The task is to find, among 11 crystals of space group Imm2, a crystal whose volume per atom is 12.63 Å³ within 0.20 Å³. Each candidate is computed in turn with MACE-MPA-0 in MACE 0.3.16. The mean atomic mass of each candidate is already known and listed below.

| candidate | mean atomic mass (u) |
|---|---|
| Al3Ga2AsN4 | 35.1 |
| AlIn2SbP2 | 73.4 |
| CdCu3Sn2O8 | 47.7 |
| ZnAl2Ga2CdO8 | 35.7 |
| Zn3SO2 | 43.4 |
| Si6Ge3Sn2C5 | 42.7 |
| Zn2BeO3 | 31.3 |
| CoNiIrSi6 | 53.2 |
| ZrTiMoN3 | 46.2 |
| KNaLa2Ti4O12 | 36.2 |
| NiPtW | 145.9 |

Since earlier results for crystals of space group Imm2 show that a higher mean atomic mass mostly comes with a larger volume per atom, the mean atomic mass serves as a guide.

1. For ZrTiMoN3, the first candidate, the result is 10.72 Å³.
2. Too low, then. Next is CoNiIrSi6, whose mean atomic mass of 53.2 u is higher, and it yields 13.96 Å³.
3. By a straight line through the two latest results, the target lies near a mean atomic mass of 50.3 u. Trying CdCu3Sn2O8 (47.7 u) gives 12.74 Å³.

This is the crystal we were looking for, so the search ends.